The task: find the biaxial strain in the (001) plane that gives BaZrO3 (cubic perovskite) a mean nearest-neighbour distance of 2.3094 Å, within 0.0030 Å. We use PBE in VASP 6.6.1. Only the settings -3, -1.5, 0, +1.5 and +3 % are available for a run, and the search stays within them.

We start at 0 % and obtain 2.2935 Å. So far the value is too low. We know that stretching a crystal usually moves its atoms apart. This points to +1.5 % as the next setting, and it yields 2.3018 Å. The last two runs, joined by a straight line, point to about +2.9 %. At +3 %, the nearest available setting, we find 2.3110 Å. The search ends here, since the result matches 2.3094 Å within the tolerance.